## Choosing among crystals of space group P-3m1 to match a set elastic constant C13

This page records a search among 14 crystals of space group P-3m1 for an elastic constant C13 of 102.5 GPa, with a tolerance of 7.0 GPa. Each candidate is calculated in turn with MACE-MPA-0 in MACE.

Earlier calculations give the following volumes per atom for the candidates.

\begin{tabular}{lr}
\hline
candidate & volume per atom (Å³) \\
\hline
SrCd2As2 & 26.5 \\
ScAl2BiO6 & 11.8 \\
BaNa2S2 & 27.7 \\
NiCu3Ir2 & 12.9 \\
Hf2CN4 & 12.2 \\
ZnCu2O3 & 9.8 \\
Ti2NbCN2 & 10.1 \\
AlInCu2O4 & 12.3 \\
Ta3Nb3B4C2 & 11.9 \\
Zr3C2N & 12.8 \\
Ti4In2NO & 14.5 \\
Gd2O3 & 14.4 \\
GaIn2Sb3 & 27.0 \\
HfW2CN2 & 10.9 \\
\hline
\end{tabular}

The choice is guided by earlier results for crystals of space group P-3m1, in which candidates with a larger volume per atom mostly have a lower elastic constant C13.

We start with ZnCu2O3, which gives 136.0 GPa. The result is too high. Choosing a larger volume per atom, we take NiCu3Ir2, whose volume per atom is 12.9 Å³, and get 119.7 GPa. The linear estimate from the last two results is a volume per atom of about 16.2 Å³. The closest remaining candidate is Ti4In2NO, at 14.5 Å³, which gives 99.0 GPa. This is the crystal we were looking for, so the search ends here.